Reaching a chosen lattice parameter b in Bi4Sb2Te9 (single layer) by adjusting the share of Te replaced by S

For Bi4Sb2Te9 (single layer), the share of Te replaced by S giving a lattice parameter b of 21.31 Å within 0.09 Å is sought through PBEsol calculations in GPAW 26.7.0. We considered exclusively the values 0, 33.3, 55.6, 77.8 and 100 %.

We start at 0 % and obtain 22.38 Å.

An initial calculation at the limit of the range gave a value above the target. Only settings in one direction are therefore left, and 55.6 % follows with 21.35 Å. This meets the target: at 55.6 %, the value is 21.35 Å, after two runs.